I searched 11 point defects in crystals that contain palladium for a change in volume per atom of -2.8 %, allowing 0.3 % either way, calculating one candidate at a time with rev-vdW-DF2 in VASP. Here are the candidates with their distance to the site's neighbours, as found in earlier calculations:

| candidate | crystal structure | defect | mean distance to neighbours (Å) |
|---|---|---|---|
| Pd2Se3S | Pc | 8.33% As | 2.5000 |
| PdSeS | Pca2_1 | 12.5% P | 2.3495 |
| PdPtTe2S2 | Pm | Br-doped, cell of 24 atoms | 2.6966 |
| PdPtSe4 | P2_1/c | I-doped, cell of 24 atoms | 2.7875 |
| PdPtTe2 | R3m | 25% As | 2.4550 |
| PdTe2 | Pa-3 | P-doped, cell of 24 atoms | 2.5521 |
| PdPtS4 | P2/m | Sb-doped, cell of 24 atoms | 2.5562 |
| PdSe2 | Pa-3 | 12.5% Co | 2.4207 |
| PdPtSe2S2 | P-1 | 25% Br | 2.7380 |
| PdPtTeS | R3m | Sb-doped, cell of 28 atoms | 2.5723 |
| PdPtSe3S | P2_1 | N-doped, cell of 24 atoms | 2.0524 |

I chose candidates using a trend from earlier results for point defects in crystals that contain palladium. Within this group, a larger distance to the site's neighbours is mostly accompanied by a larger change in volume per atom.

The first candidate was N-doped PdPtSe3S. Its change in volume per atom came out as -5.5 %. The value lies below the target, so I went on to PdSeS with 12.5% P, whose distance to the site's neighbours is larger (2.3495 Å). It gave -4.2 %. Following a straight line through the last two results leads to a distance to the site's neighbours of about 2.6695 Å. I ran Br-doped PdPtTe2S2, the nearest remaining candidate at 2.6966 Å, and obtained 2.7 %. A linear estimate from the last two results points to a distance to the site's neighbours of about 2.4199 Å. Among those left, PdSe2 with 12.5% Co with 2.4207 Å comes closest, and its result was -2.6 %. Since this result is within the tolerance, I stopped here. This is the crystal the search was for.